We sought the pressure at which the density of NaYAsBr (R3m) reaches 4.8 g/cm³, within 0.1 g/cm³, using PET-OMAD-S calculations in UPET. The accessible settings are restricted to 0, 2, 4, 6 and 8 GPa.

The starting point was 0 GPa, which gave 4.2 g/cm³.

So far the result is too low. It is known that pressure raises the density. The search therefore moves to 4 GPa. There the value is 4.6 g/cm³.

From the last two runs, a linear estimate puts the target at about 6.0 GPa. The run at the nearest setting, 6 GPa, yielded 4.8 g/cm³.

This meets the tolerance. In total, the search required three runs.